The aim here is to find the share of Ti replaced by Ni at which Ti (fcc) has a mean nearest-neighbour distance of 2.487 Å, within 0.020 Å. The calculations use PBE in VASP 6.6.1. We only have calculations at 0, 25, 50, 75 and 100 %, so those are the settings to choose from.

The first run, at 75 %, gives 2.552 Å. That is too high, and one run doesn't show which way to go, so a second run follows at 100 %. It gives 2.486 Å. This is close enough to the target of 2.487 Å, and the search ends after two runs.